### Search among crystals of space group R-3m that contain nitrogen for a given c-axis Drude plasma energy

Sought among 11 crystals of space group R-3m that contain nitrogen: a c-axis Drude plasma energy of 1.006 eV, within 0.200 eV. Candidates are calculated one at a time with r2SCAN in the unnamed plane-wave code. Earlier calculations give the volume per atom of each candidate:

```
candidate	volume per atom (Å³)
LuZrN2	12.5
ScTiN2	10.3
ScVN2	9.8
LaHfN2	14.3
Ti2AlN	13.2
Sc3N2	14.3
Ca2N	23.9
ScZrN2	11.7
Hf2AlN	15.7
ScHfN2	11.5
Lu3N2	16.5
```

Previous results for crystals of space group R-3m that contain nitrogen mostly pair a larger volume per atom with a lower c-axis Drude plasma energy, and candidates are chosen accordingly.

The first candidate, Sc3N2, gives 1.575 eV. The value is above the target, so the next candidate has a larger volume per atom. This is Hf2AlN (15.7 Å³), which gives 4.402 eV. For Hf2AlN the value went the wrong way, so volume per atom is not the only factor. Continuing. A larger volume per atom is needed after this high result, and Ca2N, at 23.9 Å³, is calculated next, giving 0.886 eV. Close enough to 1.006 eV, so this is the crystal sought.